We are looking for a crystal among 9 films with (010) faces that contain chromium whose maximum atomic spin moment is 1.577 μB, to within 0.040 μB. Each candidate is calculated with PBEsol in Quantum ESPRESSO, one after the other.

The table below lists the density of states near the Fermi level of each candidate, taken from earlier calculations.

```
candidate        crystal structure                     film  DOS within 0.2 eV of the Fermi level (states/eV per atom)
TaCrO4(010)                   Cmmm                   13.1 Å                                                        0.1
Zr2Ti2CrN5(010)               Immm                    8.7 Å                                                        0.4
Zr4CrN5(010)                  Immm                    6.8 Å                                                        0.3
Nb2CrCN2(010)                 Imm2                    4.3 Å                                                        0.5
CrCo2Pd3O6(010)               C2/m                   12.8 Å                                                        0.5
CrPbO4(010)                   Cmmm                   10.1 Å                                                        0.5
CrFeAs2(010)                Pmc2_1                   12.1 Å                                                        0.8
Nb5Mn3Cr2(010)                   –  11 Å, Cr at the surface                                                        1.1
Ti3CrCN3(010)                   Cm                    4.5 Å                                                        0.5
```

Earlier results for films with (010) faces that contain chromium show that those with a higher density of states near the Fermi level mostly have a smaller maximum atomic spin moment. We use this to guide the choice of candidates.

The first candidate is CrFeAs2(010), and its maximum atomic spin moment comes out as 2.058 μB. The result is above the target, which points to a crystal with a higher density of states near the Fermi level. Next is Nb5Mn3Cr2(010) (1.1 states/eV per atom), giving 1.599 μB. This crystal meets the target within the tolerance, so no further candidates were needed after two runs.